Search over biaxial strain in the (001) plane for a target band gap in GaAlAs2 (Cm)

At which biaxial strain in the (001) plane does the band gap of GaAlAs2 (Cm) reach 0.607 eV, within 0.010 eV? Calculations with PBEsol in GPAW answer this. At settings other than -1, 0, +1 and +2 %, no runs can be done.

A first calculation at 0 % returns 0.844 eV. One point cannot show which way lowers the value, so a second run is made at +1 %: 0.731 eV. From the last two results, a straight line suggests roughly +2.1 %. The nearest choice is +2 %, which gives 0.600 eV. This falls within the tolerance, so the search for 0.607 eV ends with three runs.